Which biaxial strain in the (010) plane brings the volume per atom of Hf2VCN2 (Imm2) to 10.464 Å³? We accept anything within 0.040 Å³. To find out, we run PET-OMAD-S in UPET. The catch is that runs exist for -4.5, -3, -1.5 and 0 % and for nothing in between.

Start with 0 %. The value comes out at 10.710 Å³.

Right now we are too high. From physics, stretching a crystal usually gives it more volume. So the next run should use -1.5 %. That run gives 10.467 Å³.

This is close enough to 10.464 Å³. We are done, after two runs.